Screening crystals of three elements for a given density

Among 12 crystals of three elements, I looked for one with a density of 13.9 g/cm³ (within 0.2 g/cm³), calculating candidates one by one with PET-OMat-S in UPET.

The mean atomic mass of each candidate is already known and is listed below.

| candidate | structure | mean atomic mass (u) |
|---|---|---|
| MnCoNi6 | Pmm2 | 58.25 |
| RbNbBr3 | P6_3/mmc | 83.62 |
| ScInAg2 | Heusler | 93.88 |
| Ga4Sb3P | P-43m | 84.39 |
| Mg3ScAg4 | Im-3m | 68.67 |
| CaHgSn2 | P4/mmm | 119.52 |
| Sc3AlN4 | P-43m | 27.23 |
| ZnHg2Te3 | C2 | 141.56 |
| HfSi2O6 | C222 | 36.74 |
| ZrCuSn2 | P4/nmm | 98.05 |
| CuBiTe2 | R3m | 131.93 |
| LuInAu2 | Heusler | 170.93 |

For crystals of three elements, previous results indicate that the mean atomic mass and the density tend to rise together: where the mean atomic mass is higher, the density is mostly higher as well. This informs the order of candidates.

For the first candidate, MnCoNi6, the density comes out as 8.8 g/cm³. Since the result is below the target, I chose a crystal with a higher mean atomic mass, namely CuBiTe2 (131.93 u), which gave 6.6 g/cm³. This result for CuBiTe2 runs against the expected trend, so the mean atomic mass cannot be relied on entirely. Since the result is below the target, I chose a crystal with a higher mean atomic mass, namely LuInAu2 (170.93 u), which gave 13.8 g/cm³. This crystal is therefore the one that was sought.